This section identifies which of 13 crystals that contain chlorine has a maximum zone-centre phonon frequency without LO shift of 257 cm⁻¹, within 20 cm⁻¹. We calculated candidates one by one with PBE in GPAW. The candidates and their volume per atom, taken from earlier calculations, are given below.

```
candidate         volume per atom (Å³)
CuAuCl2 (P3m1)                    22.5
CsTlBrCl (P4mm)                   43.1
Rb2WCl6 (Fm-3m)                   29.2
Mg2BiCl (R3m)                     27.8
SnClF (P4/nmm)                    20.3
Rb5ICl4 (P4/mmm)                  39.4
Na4NCl (P-6m2)                    21.8
K6BrCl5 (P2/m)                    32.9
BeCl2 (P3_121)                    21.9
Li4Br3Cl (Pm-3m)                  20.0
KClO4 (F-43m)                     18.6
LiAgCl2 (P4/mmm)                  20.5
NaAuCl2 (P3m1)                    28.3
```

We guided the choice by a trend seen in earlier results for crystals that contain chlorine. Those with a larger volume per atom mostly show a lower maximum zone-centre phonon frequency without LO shift. The first calculation, for CuAuCl2, gives 283 cm⁻¹. To lower the result, we chose Mg2BiCl, whose volume per atom is larger (27.8 Å³). This gives 244 cm⁻¹. This is the crystal that was sought.